# Finding the biaxial strain in the (0001) plane that gives Se (P3_121) the wanted band gap

This entry searches for the biaxial strain in the (0001) plane at which the band gap of Se (P3_121) is 0.216 eV, allowing 0.020 eV. PBE+D3(BJ) calculations in VASP 6.6.1 supply the values. For reference, the settings that can be run are -2.4, -1.2, 0, +1.2 and +2.4 %. Values in between cannot be computed directly.

At 0 % the result is 0.445 eV. Too high so far. Since a single run gives no direction, a second one follows at -1.2 %, with 0.343 eV. Linearly, the last two runs point to about -2.7 %. The run at -2.4 %, as close as the settings allow, gives 0.210 eV. This lies within the tolerance of the target, so the search ends here.